**Search over biaxial strain in its plane for the film height of WS2 (single layer)**

The aim was a film height of 3.208 Å for WS2 (single layer), with a tolerance of 0.004 Å, reached by varying the biaxial strain in its plane. All runs were done in SIESTA at the PBE level. Runs were available for -2, -1, 0, +1 and +2 %, and only for these.

The run at +1 % came first and yielded 3.142 Å. The value was below the target. With one run only the direction was unknown, so 0 % was tried next, giving 3.163 Å. A straight line through the last two runs reached the target at about -2.1 %. The nearest available setting was -2 %, which gave 3.208 Å. The search ended here, since the result was within the tolerance.

All runs are collected in the table below, in the sequence in which they were performed.

| strain (%) | height (Å) |
|---|---|
| 1 | 3.142 |
| 0 | 3.163 |
| -2 | 3.208 |